### Locating a crystal of specified mean nearest-neighbour distance among crystals that contain antimony

Candidates are drawn from 16 crystals that contain antimony, and for each in turn the mean nearest-neighbour distance is calculated with SevenNet-0 in SevenNet. The aim is a value of 2.5683 Å, within 0.0300 Å. The following table gives the known mean atomic mass of every candidate.

| candidate | structure | mean atomic mass (u) |
|---|---|---|
| AlGa2InSb4 | R3m | 96.0 |
| InSb | zinc blende | 118.3 |
| Sr4Sb2O | I4/mmm | 87.1 |
| Mg5CdSb4 | P-42m | 72.1 |
| Al6Sb5As | P3m1 | 70.5 |
| TiCrCo2Sb2 | R3m | 76.9 |
| AlGa3SbAs3 | Pm | 72.8 |
| Mn2AlSb | P2_1 | 64.7 |
| GaAgSbCl | R3m | 83.7 |
| Zn2Sn2SbAsP2 | P1 | 78.4 |
| Ga3SbS4 | I4/mmm | 57.4 |
| Al2B2SbAsP2 | Cm | 41.8 |
| Ca3Ag3SbAsP | P-6 | 74.6 |
| K2NbSbO6 | Fm-3m | 38.9 |
| Cr2SbTe | P-6m2 | 88.3 |
| BaCrSb2 | I4/mmm | 108.2 |

For crystals that contain antimony, earlier calculations indicate that the mean nearest-neighbour distance is mostly larger where the mean atomic mass is higher. The selection of candidates follows this trend.

The first candidate is Sr4Sb2O, with a mean nearest-neighbour distance of 2.8643 Å.

The result exceeds the target. The next candidate is therefore Mn2AlSb, whose mean atomic mass is lower at 64.7 u, and it yields 2.5621 Å.

This crystal meets the target within the tolerance and is the one sought, found after two runs.